This section identifies which of 10 films with (010) faces that contain cobalt has a surface energy of 1.141 J/m², within 0.050 J/m². We calculated candidates one by one with PBE in VASP.

The candidates and their mean nearest-neighbour distance, taken from earlier calculations, are given below.

| candidate | crystal structure | film | mean nearest-neighbour distance (Å) |
|---|---|---|---|
| Al2CoPt2(010) | Imm2 | 7.4 Å | 2.4478 |
| VCoSi(010) | Pnma | 7.1 Å | 2.3021 |
| CoNiGe2(010) | Pmc2_1 | 6.0 Å | 2.3118 |
| FeCoB2(010) | Amm2 | 7.2 Å | 1.9354 |
| Co2Rh(010) | Immm | 3.6 Å | 2.4023 |
| CoPdSi2(010) | P2_1/m | 9.9 Å | 2.2766 |
| CoNiSi2(010) | Pmc2_1 | 17.5 Å | 2.2637 |
| Fe2Co(010) | Fmmm | 10.1 Å | 2.4286 |
| Al6Co(010) | Immm | 7.5 Å | 2.5095 |
| CoWP(010) | Pnma | 5.6 Å | 2.2798 |

Earlier results for films with (010) faces that contain cobalt show that those with a larger mean nearest-neighbour distance mostly have a lower surface energy. We used this to guide the choice. We began with CoWP(010), which gives 2.434 J/m². The result exceeds the target. Al6Co(010), with its larger mean nearest-neighbour distance of 2.5095 Å, gives 1.134 J/m². The result is within the tolerance, so the search ends with this crystal after two runs.